Calculations with PBE in the unnamed code are used to find out at which pressure the lattice parameter c of Lu2Ge2O5 (P-3m1) equals 12.35 Å, within 0.04 Å. Only the following settings are available for runs: 3, 6, 9 and 12 GPa.

A first calculation at 3 GPa yields 12.67 Å.
Because pressure usually shortens the lattice parameters, a result that is too high points toward 6 GPa. Running at 6 GPa, we obtain 12.36 Å.
Since this is within the tolerance, the search is finished after two runs.